Our question: which of 16 crystals that contain aluminium has a mean nearest-neighbour distance of 1.937 Å, within 0.030 Å? We calculate the mean nearest-neighbour distance for one candidate at a time, with r2SCAN in VASP 6.6.1.

We already know the mean atomic mass for every candidate. Here it is:

| candidate | structure | mean atomic mass (u) |
|---|---|---|
| MgAl4CdS8 | F-43m | 35.8 |
| Al5BP3N3 | Cm | 23.4 |
| AlFe2Co4Ge | P4/nmm | 55.9 |
| Al2GaInN4 | Amm2 | 36.8 |
| AlAgS2 | I-42d | 49.7 |
| Al4Cd2S7O | R3m | 40.9 |
| Lu2Y3AlO9 | P31m | 52.5 |
| AlAs | rock salt | 51.0 |
| AlN | R3m | 20.5 |
| AlIn2SbP2 | P3m1 | 73.4 |
| Al3GaCd2Se8 | C2 | 71.9 |
| Al3CoNi | Imm2 | 39.7 |
| AlRhRuW | P4mm | 103.7 |
| Sc3AlN4 | P-43m | 27.2 |
| AlAg | P2/m | 67.4 |
| Sc4AlN5 | I4/mmm | 27.7 |

In earlier results for crystals that contain aluminium, mean atomic mass and mean nearest-neighbour distance mostly rise together. So we pick candidates by their mean atomic mass.

We begin with Al4Cd2S7O. Its calculated mean nearest-neighbour distance is 2.295 Å. Since the value exceeds the target, the next candidate should have a lower mean atomic mass. This is AlN, at 20.5 u, which yields 1.889 Å. A linear estimate from the last two results points to a mean atomic mass near 22.9 u. The closest remaining candidate is Al5BP3N3, with 23.4 u. Its result is 1.950 Å. So this is the crystal that matches the target of 1.937 Å. The search ends.